**Choosing the share of Si replaced by Ge for a target distance to the site's neighbours in ZrTi2PdSi4 (Pm)**

We want to know at what share of Si replaced by Ge the distance to the site's neighbours of ZrTi2PdSi4 (Pm) comes to 2.60 Å, give or take 0.01 Å. To find out, we run r2SCAN in VASP. Calculations are limited to this set: 0, 6.25, 12.5 and 25 %.

Our starting point is 12.5 %, with a result of 2.67 Å.

The value is above the target, but from a single run we cannot tell the direction. A second run at 6.25 % gives 2.66 Å.

We moved in the right direction but are not there yet. The next run, further on at 0 %, gives 2.60 Å.

This value is close enough to the target, and we stop after three runs.

For reference, here are all of the runs in the order they were carried out.

| share replaced (%) | mean distance to neighbours (Å) |
|---|---|
| 12.5 | 2.67 |
| 6.25 | 2.66 |
| 0 | 2.60 |